I wanted to know at which biaxial strain in the (001) plane the volume per atom of GeSnSeS (Pm) reaches 23.5 Å³, within 0.1 Å³. I answered this with calculations using rev-vdW-DF2 in VASP 6.6.1. Only the settings -2, -1, 0, +1 and +2 % are open to calculation here.

A first calculation at 0 % gives 24.2 Å³. The current value is too high. From physics, stretching a crystal usually gives it more volume. The next setting is therefore -1 %, and there the value is 23.8 Å³.

Drawing a straight line through the last two points puts the target at about -1.8 %. At -2 %, the closest available setting, the result is 23.5 Å³. With this result the search is finished, after three runs in total.